At which share of Nb replaced by Ta does Nb3S2O2 (Pm) have a density of 7.14 g/cm³? A deviation of up to 0.20 g/cm³ is accepted. The search uses PBE calculations run in VASP. Calculations can be performed at 0, 16.7, 50, 83.3 and 100 % and at no other setting.

The first setting is 0 %. It yields 5.26 g/cm³.

Step one took the extreme setting. The value came out too low. This leaves settings on a single side. 50 % is chosen next. The result is 7.13 g/cm³. The target of 7.14 g/cm³ is met within the tolerance. The search stops here.